### Search for the biaxial strain in the (001) plane that gives MgGa2O4 (spinel) the wanted strain normal to the plane

For MgGa2O4 (spinel), the biaxial strain in the (001) plane was sought at which the calculated strain normal to the plane equals -1.5 % within 0.3 %. All runs used GFN1-xTB in tblite. Only the settings -2, -1, +1 and +2 % were accessible in the calculations.

The search begins at -2 %, where the result is 2.9 %. Given that a crystal that is stretched in a plane usually gets thinner across it, and that the value so far is too high, the next setting is +1 %. It gives -1.4 %. That is close enough to -1.5 %, and the search concludes after two runs.